**Searching crystals of space group P3m1 for a target lattice parameter a**

I look for a lattice parameter a of 4.0780 Å, within 0.0200 Å, among 11 crystals of space group P3m1. Each candidate is calculated separately with PBE+D4 in CP2K. Known mean atomic mass for all candidates:

| candidate | mean atomic mass (u) |
|---|---|
| AlIn2Sb2P | 88.52 |
| AlGaInAs3 | 72.72 |
| Mg3ZnHg2S6 | 60.99 |
| Ga4SbAs3 | 78.18 |
| SrZnAlSi2 | 47.23 |
| AlIn2Sb2N | 85.69 |
| Zn5HgTe4Se2 | 99.65 |
| ZnCdSeS | 72.21 |
| Ga4As3P | 66.83 |
| GaBSbN | 54.08 |
| AlIn2Sb2As | 95.84 |

Earlier results for crystals of space group P3m1 show that those with a higher mean atomic mass mostly have a larger lattice parameter a. I use this to choose candidates.

1. First candidate: AlIn2Sb2N. Result: 4.1536 Å.
2. The result is above the target, so the next pick has a lower mean atomic mass. That is Ga4SbAs3, with 78.18 u, and it gives 4.0881 Å.

That matches 4.0780 Å, so the search ends here.